**Target density for Zr2CN (P4/mmm), varying the strain along [100] under uniaxial stress**

This search looks for the strain along [100] under uniaxial stress that brings the density of Zr2CN (P4/mmm) to 6.813 g/cm³, within 0.004 g/cm³, using PET-MAD-S 1.6 in UPET. Runs are possible only at 0, +0.75, +1.5 and +2.25 %.

Starting at +0.75 %: 6.839 g/cm³. Next run: +2.25 %, chosen because the value is too high and stretching a crystal usually lowers its density. It gives 6.785 g/cm³. A linear estimate from the last two runs points to about +1.47 %. The closest available setting, +1.5 %, gives 6.812 g/cm³. This is within the tolerance, so the search ends.